Memo: biaxial strain in the (110) plane needed to reach a target volume per atom for Ba2SrCaTi4O12 (I4/mmm)

Target: a volume per atom of 11.83 Å³ for Ba2SrCaTi4O12 (I4/mmm), within 0.03 Å³. The setting varied is biaxial strain in the (110) plane, and the volume per atom is calculated with LDA using the unnamed plane-wave code. Only the following settings can be checked: -2, -1, 0, +1 and +2 %.

First, at 0 %: 11.70 Å³.

Current result: too low. It is known that stretching a crystal usually gives it more volume. That points to +1 %, which gives 11.85 Å³.

The result meets the target (11.83 Å³) within tolerance. Search complete.

An exact value of 11.83 Å³ would correspond to roughly +0.87 %, interpolated between runs.